Question for this entry: at which biaxial strain in the (001) plane does the mean nearest-neighbour distance of WMoN2 (Pmm2) come to 2.2059 Å (within 0.0010 Å)? I answer it with PBE runs in Quantum ESPRESSO. My runs have to be done at one of 0, +1, +2 and +3 %.

I started at 0 % and got 2.1774 Å. The current value is too low, and stretching a crystal usually moves its atoms apart. That points me to +2 %, which came out at 2.1959 Å. Drawing a straight line through the last two points puts the target near +3.1 %. At +3 %, the nearest available, the result is 2.2054 Å. Close enough to 2.2059 Å. Search done.

Here are all the runs described above, in the order I made them.

\begin{tabular}{lr}
\hline
strain (\%) & mean nearest-neighbour distance (Å) \\
\hline
0 & 2.1774 \\
2 & 2.1959 \\
3 & 2.2054 \\
\hline
\end{tabular}